Crystals that contain lutetium and their electronic permittivities: finding the one we needed

The question was which of 10 crystals that contain lutetium had an electronic permittivity of 5.108, within 0.100. We calculated the electronic permittivity one candidate at a time, with PBEsol in the unnamed plane-wave code. The table below gave the minimum direct gap for every candidate, taken from earlier calculations.

```
candidate,minimum direct gap (eV)
Lu2Hf2O7 (Fd-3m),2.478
LaLuO3 (P-6m2),2.025
Lu2Si2O7 (P2_1/m),5.013
LuGaO3 (R-3c),3.791
RbLuAsI (R3m),1.991
Lu2O3 (R-3c),3.958
KLuS2 (R-3m),2.972
LuNbO4 (C2/m),3.617
Lu4S5O (C2),2.357
LuSbO4 (I4_1/a),2.259
```

The choice was guided by earlier results for crystals that contain lutetium, where those with a larger minimum direct gap mostly had a lower electronic permittivity.

First up was Lu4S5O. Its electronic permittivity was 6.575.

To bring the value down, the next pick had a larger minimum direct gap. It was LuGaO3, whose minimum direct gap was 3.791 eV, and the result was 4.668.

Joining the last two results with a straight line, we put the target at a minimum direct gap of roughly 3.460 eV. We took LuNbO4, the closest one left at 3.617 eV, and got 4.395.

The result for LuNbO4 moved away from the target, against the rule of thumb, so minimum direct gap was not all that mattered. We went on with the search. To bring the value up, the next pick had a smaller minimum direct gap. It was KLuS2, whose minimum direct gap was 2.972 eV, and the result was 5.151.

That matched 5.108, which made this the crystal we had been after.